Among 13 crystals that contain magnesium, we look for one whose band gap is 4.52 eV, give or take 0.20 eV, using r2SCAN+rVV10 in the unnamed code to calculate one candidate after another.

The table shows the formation energy for every candidate, taken from earlier calculations.

| candidate | structure | formation energy (eV/atom) |
|---|---|---|
| Mg3SeO6 | R-3 | -2.1776 |
| SrMgNb2Pb2O9 | P-3m1 | -2.6576 |
| MgSnS2 | P4/nmm | -0.8738 |
| MgSnO3 | R-3 | -2.3785 |
| BaMg2As2 | P-3m1 | -1.1528 |
| MgHfAl2O6 | R32 | -3.2989 |
| Mg2ZrTiO6 | I4/m | -3.0273 |
| MgZnGe2O6 | R3 | -2.1192 |
| MgZrGe2O5 | P3m1 | -2.0620 |
| NaMgF3 | Cmcm | -3.5210 |
| Mg2Zn3CdSe5S | P3m1 | -1.0117 |
| MgZn3Cd2Se3S3 | P31m | -0.9251 |
| Ca3MgCl8 | C2/m | -2.6249 |

The search is guided by earlier results for crystals that contain magnesium, in which a higher formation energy usually came with a smaller band gap.

We begin with MgZrGe2O5. Its band gap comes out as 1.30 eV.

The value falls short, which calls for a lower formation energy. Next comes MgHfAl2O6, with -3.2989 eV/atom, and it yields 4.52 eV.

This is the crystal the search was looking for, found after two runs.